## Selecting from crystals that contain oxygen by volume per atom

We search 11 crystals that contain oxygen for one with a volume per atom of 10.2 Å³ (to within 0.2 Å³), calculating candidates one by one with PW91 in Quantum ESPRESSO. The table below gives the known mean atomic mass of every candidate.

```
candidate                  mean atomic mass (u)
CaLi2GeO4 (I-42m)                         23.82
YTaO4 (P-4m2)                             55.64
ZnO (rock salt)                           40.69
SiO2 (rutile)                             20.03
Sb2O3 (P-3m1)                             58.30
SiO2 (fluorite)                           20.03
TaAgO3 (cubic perovskite)                 67.36
Li2NbBiO6 (R-3)                           41.18
YAlO3 (R-3c)                              32.78
CaTiO3 (cubic perovskite)                 27.19
CaSnO3 (cubic perovskite)                 41.36
```

Among crystals that contain oxygen, a higher mean atomic mass has mostly gone with a larger volume per atom in earlier results. We use this to pick candidates. The first result, for SiO2 (rutile), is 8.0 Å³. The value is too low, and ZnO, having a higher mean atomic mass of 40.69 u, is therefore examined. It gives 10.1 Å³. This crystal fits the search, and no further candidates need to be checked.